Among 9 films that contain oxygen, we looked for one with a band gap of 1.33 eV, within 0.07 eV. The band gap was calculated with PBEsol+D3 in SIESTA, candidate by candidate.

Earlier calculations gave the mean nearest-neighbour distance of each candidate. The table lists them.

| candidate | crystal structure | film | mean nearest-neighbour distance (Å) |
|---|---|---|---|
| ZnO(110) | zinc blende | 9.7 Å | 1.924 |
| GeO2(0001) | P3_121 | 7.5 Å | 1.781 |
| K2Zn6O7(110) | P4_2/mnm | 7.7 Å | 2.003 |
| In2Ge2O7(110) | C2/m | 5.3 Å | 1.849 |
| In2O3(0001) | R-3c | 7.2 Å | 2.083 |
| CdO(11-20) | wurtzite | 5.4 Å | 2.141 |
| Si2N2O(010) | Cmc2_1 | 11.1 Å | 1.663 |
| LaAuO2(11-20) | R-3m | 5.8 Å | 2.073 |
| Zn2CdO3(110) | Cmc2_1 | 10.1 Å | 1.969 |

We relied on a trend seen in films that contain oxygen. Where the mean nearest-neighbour distance was larger, the band gap was mostly smaller. The next candidate was picked on that basis.

1. We started with Si2N2O(010). It gave 3.10 eV.
2. Too high. The next candidate needed a larger mean nearest-neighbour distance. Zn2CdO3(110) had 1.969 Å and gave 0.92 eV.
3. A straight line through the last two results put the target at a mean nearest-neighbour distance of about 1.911 Å. Of the crystals left, ZnO(110) came nearest, with 1.924 Å. It gave 1.37 eV.

This was the crystal we were looking for. The search stopped.